At which biaxial strain in its plane does the mean nearest-neighbour distance of NbSn2Se5S (single layer) reach 2.599 Å, within 0.001 Å? I answer this question with PBE calculations in VASP 6.6.1. I can only run the calculation at the following settings: -2, -1, 0, +1 and +2 %.

My first run is at 0 %. The result is 2.609 Å. My result is too high at this point. Since stretching a crystal usually moves its atoms apart, the next setting should be -2 %. It gives 2.597 Å. With the target caught between -2 % and 0 %, the next run is at -1 %, which gives 2.604 Å. Between the neighbouring settings -2 % and -1 % the result passes 2.599 Å, but neither of them comes within the tolerance. Of the two, -2 % is closer, giving 2.597 Å. If I draw a straight line between them, it meets the target at roughly -1.7 %.

The following table gives all of these runs in the order in which I made them.

```
strain (%),mean nearest-neighbour distance (Å)
0,2.609
-2,2.597
-1,2.604
```